Search over biaxial strain in the (001) plane for ThGeO4 (I4_1/a). Goal: band gap 5.760 eV ± 0.020 eV. Each run uses HSE03 in VASP 6.6.1. All crystal structures come from a prior relaxation with r2SCAN. Runs are available only at -1.5, -0.75, 0, +0.75 and +1.5 %.

Starting at 0 %, the calculation gives 5.827 eV. Above target, direction not yet known. A second run at −1.5 % yields 5.941 eV. A straight line through the last two runs reaches the target at about +0.88 %. The nearest available setting, +0.75 %, gives 5.754 eV. The result lies within tolerance. Total: three runs.